### Finding the biaxial strain in the (001) plane that gives BaSi2 (P4_332) the density we want

The question here is simple: which biaxial strain in the (001) plane gives BaSi2 (P4_332) a density of 4.301 g/cm³, to within 0.007 g/cm³? We answer it step by step with PBEsol calculations in Quantum ESPRESSO 7.5. You cannot pick any setting you like, though. A run can be carried out at -1.5, -0.75, 0, +0.75 and +1.5 % only.

The first run, at 0 %, gives 4.332 g/cm³. So far the value is too high. Since stretching a crystal usually lowers its density, the next setting to try is +0.75 %, which gives 4.297 g/cm³. That falls within the tolerance, and the search is complete. If we interpolate between runs, the value would be exactly 4.301 g/cm³ at roughly +0.664 %.